Screening gold-doped crystals that contain platinum for a given substitution energy

A substitution energy of 0.252 eV, within 0.050 eV, is the target. The 10 candidates are gold-doped crystals that contain platinum, and each is calculated individually with MACE-MPA-0 in MACE. The table below lists the distance to the site's neighbours for each candidate. The values come from earlier calculations.

| candidate | crystal structure | defect | mean distance to neighbours (Å) |
|---|---|---|---|
| TiPtSi2 | Pm | Au-doped, cell of 32 atoms | 2.7430 |
| HgPt3 | Cu3Au type | Au-doped, cell of 32 atoms | 2.8492 |
| Ga2Pt | antifluorite | Au-doped, cell of 24 atoms | 2.6768 |
| PdPt3Si4 | Pm | Au-doped, cell of 32 atoms | 2.7156 |
| PtIr3 | Cmmm | Au-doped, cell of 32 atoms | 2.7637 |
| PtRu2 | R32 | Au-doped, cell of 24 atoms | 2.7823 |
| Ni5Pt3Si8 | Pm | Au-doped, cell of 32 atoms | 2.6724 |
| Pt | hcp | Au-doped, cell of 36 atoms | 2.8400 |
| PtRhW6 | P4/mmm | Au-doped, cell of 32 atoms | 2.8403 |
| PtMo3 | Pm-3n | Au-doped, cell of 32 atoms | 2.8222 |

For gold-doped crystals that contain platinum, earlier results link distance to the site's neighbours and substitution energy. Those with a larger distance to the site's neighbours mostly have a lower substitution energy. This relation guides the choice.

The first calculation is for Au-doped PtIr3. It yields a substitution energy of 1.138 eV. Since the result is too high, Au-doped HgPt3 is chosen next for its larger distance to the site's neighbours of 2.8492 Å. It yields 0.029 eV. Line through the last two results: distance to the site's neighbours ≈ 2.8320 Å. Nearest candidate left is Au-doped Pt at 2.8400 Å. It gives 0.250 eV. The target was 0.252 eV, and this result lies within the tolerance. This crystal is therefore the one that was sought.